For K2TeO3 (P-3), the density depends on share of K replaced by Na. Which value gives 3.961 g/cm³, within 0.030 g/cm³? SCAN calculations in VASP decide. For this search, the available settings are 0, 25, 75 and 100 %. Values in between cannot be calculated.

We start at 0 %. The result is 3.542 g/cm³. At the end of the range, the first run gave a value that is too low. That leaves settings on one side only. Next is 75 %, which gives 3.964 g/cm³. The result matches 3.961 g/cm³ within the tolerance. We stop here. Interpolating between the runs, the value would be exactly 3.961 g/cm³ near 74.5 %.